## Finding the biaxial strain in its plane that gives Sn4TeSe3 (single layer) a chosen band gap

We want to know at which biaxial strain in its plane the band gap of Sn4TeSe3 (single layer) comes to 1.581 eV, allowing a deviation of 0.010 eV. Calculations with HSE06 in VASP give the answer. Calculations are available at 0, +0.75, +1.5 and +2.25 % and at no other settings.

The search begins with a run at +2.25 %, which gives 1.640 eV. The first run was made at an extreme setting, and the result was above the target. This leaves settings on one side only. We therefore try +0.75 % next and obtain 1.528 eV. The last two runs define a straight line, which crosses the target at about +1.46 %. At +1.5 %, the nearest available setting, the result is 1.586 eV. Since this is close enough to 1.581 eV, the search is complete.